The question: at which pressure does the band gap of Cs2O (R-3m) reach 1.16 eV, within 0.02 eV? Calculations with PBE in ABINIT 10.8.3 answer it. The geometries come from an earlier relaxation with r2SCAN. Only the settings 0, 0.5, 1 and 1.5 GPa are open to us.

We begin at 0 GPa. The result is 0.97 eV. The first run used an extreme setting. Its value is too low. Only settings on one side remain. The next run uses 1 GPa. It gives 1.31 eV.

A linear estimate from the last two runs points to about 0.56 GPa. The closest setting we can use is 0.5 GPa. The result there is 1.17 eV. That result is close enough to the target of 1.16 eV. The search stops here.